For HfTi4Se7S3 (P3m1), we search for the biaxial strain in the (0001) plane that gives a volume per atom of 21.663 Å³ within 0.070 Å³, using r2SCAN+D3(BJ) in VASP. A run is possible at -2.4, -1.2, 0, +1.2 and +2.4 %, and at no setting in between or beyond.

The search begins at -1.2 %, which gives 21.265 Å³.

The value so far is too low. Since stretching a crystal usually gives it more volume, the search moves to +1.2 %, which gives 22.016 Å³.

A linear estimate from the last two runs puts the target near +0.1 %. We run at 0 %, the closest setting available, and obtain 21.648 Å³.

With this result inside the tolerance, the search is complete.